This protocol describes a search for the share of Zr replaced by Sc at which the lattice parameter c of ZrB2 (P6/mmm) equals 3.4765 Å within 0.0020 Å. All runs use LDA in Quantum ESPRESSO. For this question, only the settings 0, 33.3, 66.7 and 100 % are open to us in the runs.

We begin with 66.7 %, which yields 3.4701 Å.
That is too low. With one run we cannot tell which way to go, so a second run is made at 100 %. It gives 3.4550 Å.
The last step took us further from the target. Going to the other side, at 0 %, gives 3.4907 Å.
The last two runs, joined by a straight line, point to roughly 40 %. At 33.3 %, the nearest setting available, the result is 3.4769 Å.
That is close enough to the target, and no further run is needed.

The table that follows records each run in turn, in the order of execution.

| share replaced (%) | c (Å) |
|---|---|
| 66.7 | 3.4701 |
| 100 | 3.4550 |
| 0 | 3.4907 |
| 33.3 | 3.4769 |